The search concerns WMoS4 (single layer): which strain along the line at right angles to a shortest lattice vector under uniaxial stress gives a mean nearest-neighbour distance of 2.3923 Å, within 0.0009 Å? It is carried out with Stillinger-Weber in LAMMPS. Runs can be performed at the following settings only: 0, +1.5, +3 and +6 %.

The search begins at +1.5 %, which gives 2.3895 Å. So far the result is too low. It is known that stretching a crystal usually moves its atoms apart. The next setting was therefore +3 %, which gave 2.3941 Å. No setting meets the target. The results for the neighbouring settings +1.5 % and +3 % bracket 2.3923 Å, yet both fall outside the tolerance. +3 % comes closest, at 2.3941 Å. A straight line between the two results reaches the target near +2.4 %.